The task is to find which of 8 crystals of space group Pbca has a minimum optical phonon frequency of 94.1 cm⁻¹, within 3.0 cm⁻¹. The minimum optical phonon frequency is calculated for one candidate at a time with PBEsol in the unnamed code.

The following table gives the mean nearest-neighbour distance for each candidate, as obtained in earlier calculations.

```
candidate  mean nearest-neighbour distance (Å)
In2O3                                     2.13
ZrO2                                      2.05
GeO2                                      1.88
TiO2                                      1.87
ZnAs                                      2.44
SiO2                                      1.76
ZnSb                                      2.64
SnO2                                      2.05
```

Among crystals of space group Pbca, a larger mean nearest-neighbour distance has mostly gone with a lower minimum optical phonon frequency in earlier results, and the search uses this to choose the next candidate.

For the first candidate, In2O3, the calculation gives 58.8 cm⁻¹. Since the value is too low, we pick GeO2, whose mean nearest-neighbour distance is smaller at 1.88 Å. The calculation gives 122.9 cm⁻¹. That is too high, so the next candidate has a larger mean nearest-neighbour distance: ZrO2, with 2.05 Å. It gives 96.1 cm⁻¹. This is the crystal the search was looking for.